Here we look for a biaxial strain in the (001) plane that brings the minimum direct gap of AlGaIn2O6 (Cm) to 1.275 eV. The tolerance is 0.020 eV. The runs use PBE in VASP 6.6.1. Only a fixed set of settings can be run: 0, +1, +2 and +3 %.

We start at 0 %. The result is 1.475 eV. The first run sat at one end of the settings, and the value was too high. There is nowhere to go but the other way. So the next run uses +1 %, which gives 1.373 eV. From the last two runs, a linear estimate puts the target at about +2.0 %. We take +2 %, the closest available. It gives 1.268 eV. That is within the tolerance, so the search stops here.